The task is to find the pressure that gives Sb2Te2S (R3m) a minimum optical phonon frequency of 64.9 cm⁻¹, to within 0.7 cm⁻¹. The minimum optical phonon frequency is calculated with PBE+D3 in CP2K 2026.2. Calculations can be run only at the settings 0, 1.5, 3 and 6 GPa.

The search starts at 0 GPa, where the value is 50.5 cm⁻¹. The opening run sat at one end of the range of settings. Its value is too low. This leaves only the settings on one side. The search continues with 3 GPa, which yields 58.8 cm⁻¹. By a linear estimate, the target lies at about 5.2 GPa. The closest setting we can use is 6 GPa, which gives 64.5 cm⁻¹. This lies within the tolerance. The search ends here.

The following table gathers the runs just described. Their order is the order of execution.

```
pressure (GPa)  min. optical phonon at Γ (cm⁻¹)
0                                          50.5
3                                          58.8
6                                          64.5
```